The aim was to find the biaxial strain in the plane normal to [001] at which the volume per atom of Al2Au (Fm-3m) reached 18.13 Å³, within 0.01 Å³. This was answered with PBEsol calculations in the unnamed code. The set of settings was fixed in advance at -3, -2.5, -2, -1.5, 0, +0.5, +1, +1.5, +2 and +3 %, so runs could be made at these values only.

The search began at 0 %, which gave 18.03 Å³. With the value so far too low, the search moved to the side indicated by the physics, because stretching a crystal usually gives it more volume. The run at +1 % gave 18.17 Å³. The last two runs, joined by a straight line, met the target near +0.71 %. The next run used +0.5 %, as near as was available, and gave 18.10 Å³. The search ended without a match. The settings +0.5 % and +1 % are neighbours, and their results bracketed 18.13 Å³, yet both fell outside the tolerance. The nearest was +0.5 %, at 18.10 Å³. Linear interpolation between them placed the target at about +0.71 %.